Among 12 crystals that contain sulfur, we look for a lattice thermal conductivity at 300 K of 11 W/(m K), within 1 W/(m K). Calculations with PET-OMat-S in UPET 0.3.1 test the candidates one after another.

The transverse speed of sound of every candidate is known from earlier calculations. Here they are.

| candidate | transverse speed of sound (km/s) |
|---|---|
| MgZn2SeS2 (I-4m2) | 2.65 |
| Al2S3 (R-3c) | 4.24 |
| ZnS (P6_3mc) | 2.94 |
| LiScS2 (R-3m) | 3.59 |
| GaCuHg2S4 (I-4) | 1.99 |
| FeSeS (P2_12_12) | 4.09 |
| Zn3Te2S (P3m1) | 2.17 |
| Zn5TeSeS3 (R3m) | 2.44 |
| ZnHgS2 (P6_3mc) | 1.97 |
| Ga2Se2S (Imm2) | 2.17 |
| Zn2CdSeS2 (I-4m2) | 2.37 |
| NaInS2 (R-3m) | 2.65 |

Earlier results for crystals that contain sulfur show a trend. Those with a higher transverse speed of sound mostly have a higher lattice thermal conductivity at 300 K. This guides the choice.

1. We start with ZnS. The result is 27 W/(m K).
2. That is too high. So a crystal with a lower transverse speed of sound comes next: ZnHgS2, whose transverse speed of sound is 1.97 km/s. It gives 2 W/(m K).
3. A straight line through the last two results puts the target at a transverse speed of sound of about 2.32 km/s. Of those left, Zn2CdSeS2 comes nearest, at 2.37 km/s. It gives 12 W/(m K).

The search ends with Zn2CdSeS2. Its value of 12 W/(m K) lies within the tolerance. Total: three runs.